### Finding the share of Te replaced by Se that gives Bi3SbTe6 (single layer) the wanted formation energy

This search looks for the share of Te replaced by Se at which the formation energy of Bi3SbTe6 (single layer) hits −0.2205 eV/atom to within 0.0060 eV/atom, using PBEsol as implemented in VASP 6.6.1. Runs are possible only at 0, 33.3, 50, 83.3 and 100 %.

Starting point: 0 %, which gives −0.1593 eV/atom. The first run sat at one end of the available range and came out too high, so only settings on one side remain. The next run uses 33.3 % and gives −0.2021 eV/atom. From the last two runs, a straight line predicts the target at roughly 48 %. The nearest setting on offer is 50 %. It yields −0.2310 eV/atom. We stop here with no setting that works. The results for 33.3 % and 50 % lie on either side of −0.2205 eV/atom, and these two settings are next to each other, so there is nothing in between to try. Neither is within the tolerance. The closest is 50 %, giving −0.2310 eV/atom, and a straight line between the two results crosses the target at about 44 %.